To find which of 12 crystals that contain sodium came to a band gap of 4.871 eV, within 0.100 eV, candidates were calculated singly in GPAW with HSE06@PBE. Before these calculations, all structures had been relaxed with r2SCAN. The candidates are listed below with their known mean atomic mass.

```
candidate          mean atomic mass (u)
NaLaZrHfO6 (I-4)                   52.8
NaLiO2 (P6_3/mmc)                  15.5
Cs3NaH4 (Pmmm)                     53.2
Na3AsS4 (I-43m)                    34.0
NaAgBr2 (P3m1)                     72.7
Na3SbO4 (P-43n)                    31.8
NaBiO3 (C2/m)                      56.0
NaPF6 (Fm-3m)                      21.0
Na2TeO3 (Pma2)                     36.9
NaSbO3 (Pnma)                      38.5
NaTlCl3 (Fm-3m)                    66.7
K3NaTe2O6 (P-3)                    41.0
```

The search was guided by a trend seen earlier for crystals that contain sodium: where the mean atomic mass was higher, the band gap was mostly smaller.

NaPF6 was calculated first. Its band gap was 9.814 eV. Too high. The search moved to a higher mean atomic mass and chose NaBiO3, at 56.0 u, which gave 2.579 eV. A linear estimate from the last two results placed the target near a mean atomic mass of 44.9 u. The closest candidate left was K3NaTe2O6, with 41.0 u, which gave 4.832 eV. The crystal therefore met the requirement, and the search stopped here.